### Matching a wanted band gap within crystals that contain zirconium

Out of 10 crystals that contain zirconium, we want the one with a band gap of 3.777 eV, within 0.100 eV. Candidates are calculated in turn with LDA, using Quantum ESPRESSO. Structure relaxation was done first, with HSE06, and the values here build on those structures.

We already have the mean atomic mass of each candidate, shown below.

<table>
<tr><th>candidate</th><th>structure</th><th>mean atomic mass (u)</th></tr>
<tr><td>ZrAl2PbO6</td><td>R32</td><td>44.8</td></tr>
<tr><td>ZrSnS4</td><td>P-4m2</td><td>56.4</td></tr>
<tr><td>Zr2HfSiC4</td><td>P3m1</td><td>54.6</td></tr>
<tr><td>ScZrTaO6</td><td>P4_2nm</td><td>45.9</td></tr>
<tr><td>ZrO2</td><td>P4_2/nmc</td><td>41.1</td></tr>
<tr><td>ZrSnO4</td><td>I4_1/a</td><td>45.7</td></tr>
<tr><td>BaZrAl2O6</td><td>R32</td><td>37.9</td></tr>
<tr><td>ZrGeO4</td><td>I4_1/a</td><td>38.0</td></tr>
<tr><td>Zr3SnO8</td><td>I-42m</td><td>43.4</td></tr>
<tr><td>ZrSn3O8</td><td>I-42m</td><td>47.9</td></tr>
</table>

Among crystals that contain zirconium, a higher mean atomic mass has mostly gone with a smaller band gap in earlier results. That guides which candidate we try.

The first candidate is ZrO2, and its band gap comes out as 3.977 eV.

Too high, which points to a higher mean atomic mass. ZrAl2PbO6, at 44.8 u, gives 2.204 eV.

A straight line through the last two results puts the target at a mean atomic mass of about 41.5 u. The nearest remaining candidate is Zr3SnO8, at 43.4 u, and it gives 3.829 eV.

That matches the target 3.777 eV within the tolerance, so this is the crystal we wanted.